The biaxial strain in the (0001) plane needed for a chosen strain normal to the plane in ScInN2 (R-3m)

For ScInN2 (R-3m), which biaxial strain in the (0001) plane brings the strain normal to the plane to -0.874 %, within 0.090 %? We calculate it with PBEsol, using VASP. The available runs are at -1.6, -0.8, +0.8 and +1.6 % only.

The first calculation is at +0.8 %, and it gives -0.455 %. The current value is too high, and a crystal that is stretched in a plane usually gets thinner across it. So the next run uses +1.6 %. The result is -0.906 %. That lands within the tolerance around the target -0.874 %, and we stop.